Calculations with PBE in SIESTA 5.4.2 are used to find the biaxial strain in the (001) plane at which AlGa2As2P (Cm) has a minimum direct gap of 1.170 eV, to within 0.020 eV. The geometries were taken from an earlier relaxation with PBEsol. No settings other than -2, -1, 0, +1 and +2 % were considered in the runs.

The search is started at -1 %, which gives 1.551 eV. As the result is too high and its dependence on the setting is not yet known, +1 % is tried as a second point. It yields 1.355 eV. A linear estimate from the last two runs places the target at about +2.9 %, so the nearest available setting, +2 %, is used. It gives 1.175 eV. The target of 1.170 eV is met within the tolerance, and the search is stopped.